The search covered 10 crystals that contain carbon, and the aim was a density of 9.36 g/cm³, within 0.30 g/cm³. The density was obtained for each candidate in turn with PBE in VASP. For every candidate, the mean atomic mass had been known beforehand. The values are given below.

```
candidate,mean atomic mass (u)
Hf4V2C3N3 (Pm),74.49
Hf2InC (P6_3/mmc),120.95
IrBC (P6_3mc),71.68
Hf2Ti2C3N (R-3m),62.84
GeSnPb8C6 (F-43m),120.06
Ti3Cr3Al2C4 (P3m1),33.47
Si3GeC4 (P-43m),25.62
Si4SnC5 (R3m),29.11
Si2CO6 (C2),18.24
Mn2Cr2C (P4/mmm),45.18
```

The selection was guided by earlier results for crystals that contain carbon, in which the density was mostly higher where the mean atomic mass was higher.

1. Starting with Hf4V2C3N3, the calculation gave 11.08 g/cm³.
2. The result exceeded the target, and a candidate with a lower mean atomic mass was chosen, Mn2Cr2C at 45.18 u. This gave 7.13 g/cm³.
3. By a linear estimate through the last two results, the target lay at a mean atomic mass of about 61.73 u. Of those not yet calculated, Hf2Ti2C3N, at 62.84 u, came closest. It gave 9.30 g/cm³.

This crystal was therefore the one sought, and the search ended after three runs.